Which of 13 crystals that contain calcium has a volume per atom of 21.0 Å³, within 0.6 Å³, is determined by calculating the volume per atom of one candidate at a time with PBE in the unnamed plane-wave code.

Known values of the mean atomic mass are available for all candidates and are given in the following table.

| candidate | structure | mean atomic mass (u) |
|---|---|---|
| CaS | rock salt | 36 |
| CaMgSc3 | cubic perovskite | 40 |
| Ca2SiC6 | P6/mmm | 20 |
| CaSn2 | fluorite | 92 |
| Ca2SiN2 | P6/mmm | 27 |
| Ca3Ti | P4/mmm | 42 |
| CaIn2As2 | P6_3/mmc | 84 |
| CaAu4 | Cmmm | 166 |
| Ca2C | antifluorite | 31 |
| CaPb2 | R-3m | 151 |
| Ca3Ge | Cu3Au type | 48 |
| CaF | R-3m | 30 |
| Ca3Si2N | P4/mmm | 32 |

Earlier results show that for crystals that contain calcium the volume per atom is mostly larger when the mean atomic mass is higher. The choice of candidates follows this trend.

Starting with CaS, the calculated volume per atom is 23.3 Å³. With the value too high, the next choice is Ca2SiC6, whose mean atomic mass of 20 u is lower. The calculation gives 18.3 Å³. A straight line through the last two results places the target at a mean atomic mass of about 29 u. Of the remaining candidates, CaF comes closest, at 30 u, and gives 21.4 Å³. With this result the target of 21.0 Å³ is met within the tolerance, and the search among the crystals ends here.